**Searching among films with (11-20) faces for a given electron affinity**

This section seeks, among 11 films with (11-20) faces, a crystal whose electron affinity equals 3.92 eV to within 0.06 eV, with each candidate calculated in turn using r2SCAN as implemented in GPAW. Previous calculations supply the band gap of all candidates considered here, which are listed in the following table.

| candidate | crystal structure | film | band gap (eV) |
|---|---|---|---|
| AlGaSbAs(11-20) | R3m | 6.3 Å | 0.4 |
| AlGa2Sb2As(11-20) | P3m1 | 4.2 Å | 1.7 |
| BaAgAs(11-20) | P6_3/mmc | 9.1 Å | 0.7 |
| GaInAs2(11-20) | R3m | 10.4 Å | 1.1 |
| CdPbSeS(11-20) | P3m1 | 8.1 Å | 1.7 |
| CdSnAs2(11-20) | R-3m | 4.0 Å | 1.5 |
| MgZn2Se3(11-20) | P3m1 | 8.1 Å | 2.7 |
| Zn2CdSe3(11-20) | P3m1 | 6.1 Å | 2.2 |
| InN(11-20) | wurtzite | 3.6 Å | 1.3 |
| InAs(11-20) | wurtzite | 8.6 Å | 1.4 |
| BaMgC2O6(11-20) | R-3m | 5.0 Å | 4.7 |

The choice of candidates is guided by earlier results for films with (11-20) faces, in which the electron affinity is mostly smaller where the band gap is larger.

1. The first crystal calculated is Zn2CdSe3(11-20), which gives 3.75 eV.
2. With the value too low, the next choice is AlGa2Sb2As(11-20), which has a smaller band gap of 1.7 eV and gives 3.65 eV.
3. The outcome for AlGa2Sb2As(11-20) goes against the rule of thumb, since it lies further from the target, and so the band gap cannot be all that matters. The search carries on. Because the value is below the target, InN(11-20) is tried next, since its band gap of 1.3 eV is smaller. It returns 4.28 eV.
4. A linear estimate based on the last two results suggests a band gap of about 1.5 eV. Of the remaining crystals, CdSnAs2(11-20) (1.5 eV) lies nearest to this, and its result is 3.91 eV.

This crystal thus meets the target of 3.92 eV, which concludes the search.